The search covers 14 point defects in crystals that contain aluminium. Goal: a substitution energy of 7.28 eV, within 0.30 eV. Each candidate is run separately with PBEsol in the unnamed code.

Candidates and their change in volume per atom, from earlier calculations:

```
candidate  crystal structure                      defect  change in volume (%)
AlNi               CsCl type  Mg-doped, cell of 32 atoms                 2.499
TaNb3Al12               P2/m  Ga-doped, cell of 32 atoms                -0.025
AlB2                  P6/mmm  Ga-doped, cell of 72 atoms                 2.394
Zr2Al4C5                R-3m   B-doped, cell of 33 atoms                 1.353
AlInIr6               P4/mmm  Au-doped, cell of 32 atoms                 0.586
Al3Pt2                 P-3m1  Pb-doped, cell of 45 atoms                 1.583
AlCuS2                 I-42d  Pb-doped, cell of 32 atoms                 3.238
Ti3Al               P6_3/mmc   W-doped, cell of 24 atoms                -0.541
AlAs             zinc blende  Fe-doped, cell of 54 atoms                -0.232
GaAlAs2                 P3m1  Pb-doped, cell of 48 atoms                 1.887
AlN                 wurtzite  Ge-doped, cell of 48 atoms                 3.714
AlSb             zinc blende  Hg-doped, cell of 54 atoms                 0.438
Al2Ru                 I4/mmm  Cd-doped, cell of 48 atoms                 0.912
AlRu               CsCl type  Pd-doped, cell of 32 atoms                 0.221
```

The choice rests on earlier results for point defects in crystals that contain aluminium. There, the substitution energy is mostly higher where the change in volume per atom is larger. To begin, Pb-doped Al3Pt2 was calculated. It gives 2.41 eV. To bring the value up, the next candidate has a larger change in volume per atom: Ge-doped AlN (3.714 %). It returns 8.19 eV. Joining the last two results by a straight line points to a change in volume per atom of roughly 3.378 %. Pb-doped AlCuS2 lies nearest with 3.238 % and yields 2.95 eV. No match was found. Given the rule that guided the search and the values found so far, the change in volume per atom of the wanted crystal should fall between 3.238 % and 3.714 %. Every untried candidate lies outside that range. The nearest value came from Ge-doped AlN, at 8.19 eV.